Which of 16 crystals of space group I-4 has a formation energy of -2.544 eV/atom, within 0.100 eV/atom? Candidates are calculated one by one with r2SCAN in VASP. For each candidate, mean nearest-neighbour distance is already known from earlier calculations:

| candidate | mean nearest-neighbour distance (Å) |
|---|---|
| AlPO4 | 1.5586 |
| LuHf2TaO8 | 1.9957 |
| Li2AlGaSe4 | 2.4342 |
| In2HgS4 | 2.4934 |
| ZnIn2Se4 | 2.5119 |
| AlTlCdTe4 | 2.7048 |
| GaIn4P5 | 2.4606 |
| Ga2CuAgSe4 | 2.4512 |
| In2HgTe4 | 2.8247 |
| CdCu2GeTe4 | 2.6080 |
| CsLiTeO4 | 2.0190 |
| CdCu2SnSe4 | 2.4669 |
| TiGeO4 | 1.7520 |
| In2HgSe4 | 2.6207 |
| Na2GaInS4 | 2.4273 |
| ZnAgAuGeTe4 | 2.6682 |

Earlier results for crystals of space group I-4 show that a larger mean nearest-neighbour distance mostly comes with a higher formation energy. This guides the choice of candidate. The first crystal calculated is GaIn4P5, with a formation energy of -0.393 eV/atom. This is too high, so a crystal with a smaller mean nearest-neighbour distance comes next: TiGeO4, whose mean nearest-neighbour distance is 1.7520 Å. It gives -2.489 eV/atom. That matches the target of -2.544 eV/atom, so this crystal is the answer. Search closed after two runs.